Problem: at which strain along [100] under uniaxial stress does the transverse strain of CsGeI2Br (Pmmm) reach −0.183 %, within 0.030 %? We answer this with PBE calculations in VASP 6.6.1. Calculations are available only at the following settings: -2, -1, +1 and +2 %.

Starting at −2 %, the calculation yields 0.359 %. The value so far is too high. Because a crystal that is stretched in one direction usually shrinks across it, the next setting should lie on the side this indicates, so we try −1 %. It gives 0.177 %. Drawing a straight line through the last two points gives an estimate of about +1.0 %. We run the nearest setting, +1 %, and get −0.174 %. That value lies close enough to the target of −0.183 %, and the search stops after three runs.